### Screening crystals that contain gold for a target density

Which of 13 crystals that contain gold has a density of 12.890 g/cm³, to within 0.400 g/cm³? To answer this, candidates are calculated one after another with r2SCAN, using VASP. For all candidates the mean atomic mass is available in advance. The values are as follows.

\begin{tabular}{lrr}
\hline
candidate & structure & mean atomic mass (u) \\
\hline
In5AuSe8 & F-43m & 100.2 \\
InAg2Au & P3m1 & 131.9 \\
Au3Pb & Cu3Au type & 199.5 \\
Au7W & Fm-3m & 195.3 \\
Cu5AuSn4Bi2 & Cm & 117.3 \\
AuPd2Sn & P4/mmm & 132.1 \\
Au3Rh & Cu3Au type & 173.5 \\
MnCoAuGe & F-43m & 95.9 \\
Sc4Cu3Au & Im-3m & 70.9 \\
RbAu5 & P6/mmm & 178.4 \\
Au4As5P & Cm & 119.3 \\
LaAu & Cmcm & 167.9 \\
MgAuPd2 & P4\_2/mmc & 108.5 \\
\hline
\end{tabular}

Among crystals that contain gold, earlier results indicate that a higher mean atomic mass mostly goes with a higher density. The selection of candidates is guided accordingly.

The search started from In5AuSe8, for which the calculated density is 6.298 g/cm³. Since the value falls short of the target, the next candidate was chosen with a higher mean atomic mass. This is Au3Rh, at 173.5 u, and the result was 17.369 g/cm³. A linear estimate from the last two results suggests a mean atomic mass of roughly 143.8 u. The closest remaining candidate is AuPd2Sn, with 132.1 u, whose calculation yielded 12.928 g/cm³. As this agrees with the target of 12.890 g/cm³, the crystal in question is the one sought, found after three runs.